Using PBEsol in GPAW 26.7.0, candidates from 14 crystals that contain aluminium are calculated one after another to find an effective electron mass of 0.495 mₑ, within 0.070 mₑ. Before these calculations, all structures were relaxed with PBE.

The table below lists the band gap for each candidate, taken from earlier calculations.

| candidate | band gap (eV) |
|---|---|
| AlInO3 (R3c) | 2.213 |
| AlInCu2S4 (P-3m1) | 1.310 |
| NaAlS2 (P3m1) | 0.599 |
| ScAlGa2N4 (Pm) | 2.624 |
| LaAl2BiO6 (R32) | 2.570 |
| BaTiAl2O6 (R-3) | 3.230 |
| LaScAl2O6 (P-3m1) | 3.401 |
| Sc2AlGaO6 (Cm) | 2.724 |
| Zn3AlGa2In3O12 (Cm) | 1.231 |
| AlBN2 (P-4m2) | 2.919 |
| Al3BiAs2O12 (C2) | 1.813 |
| Al4Sb3As (P-43m) | 0.688 |
| La2ScAlO6 (P4/mmm) | 2.912 |
| AlGaInP3 (Imm2) | 1.298 |

In earlier results for crystals that contain aluminium, the effective electron mass is mostly larger where the band gap is larger. This is used to choose the next candidate.

1. First in line is LaAl2BiO6, whose effective electron mass is 0.322 mₑ.
2. The value lies below the target, so the search turns to a larger band gap and takes Sc2AlGaO6, at 2.724 eV. This gives 0.526 mₑ.

Thus the crystal being looked for is found after two runs.